The question was which of 11 crystals of three elements would give a reflectance at 589 nm of 11.80 %, with a tolerance of 2.00 %. Candidates were calculated one after the other with r2SCAN in VASP. For each candidate, the band gap was available from previous calculations. These values are listed here.

```
candidate,band gap (eV)
ScGa3N4 (P-43m),2.8
CaHF (P4/nmm),3.1
TiSnO3 (P4mm),1.2
CaWO4 (I4_1/a),4.5
BaMoO3 (cubic perovskite),0.0
Al7InP8 (P-3m1),0.0
PrGaO3 (cubic perovskite),0.0
TiGeO3 (cubic perovskite),2.4
W2Mo4Si3 (C2),0.0
MgAs2P2 (P2_1/c),0.4
ZnCuO2 (P3m1),0.0
```

Earlier results for crystals of three elements showed that those with a larger band gap mostly had a lower reflectance at 589 nm, and this guided the choice of candidates.

1. The search began with Al7InP8. Its reflectance at 589 nm was calculated as 47.28 %.
2. That was too high, so a crystal with a larger band gap came next: TiGeO3, whose band gap was 2.4 eV. It gave 27.90 %.
3. A linear estimate based on the last two results gave a band gap of about 4.4 eV. CaWO4, with 4.5 eV, came nearest of the candidates left and gave 12.91 %.

That result matched 11.80 % within the tolerance, so the search stopped after three runs.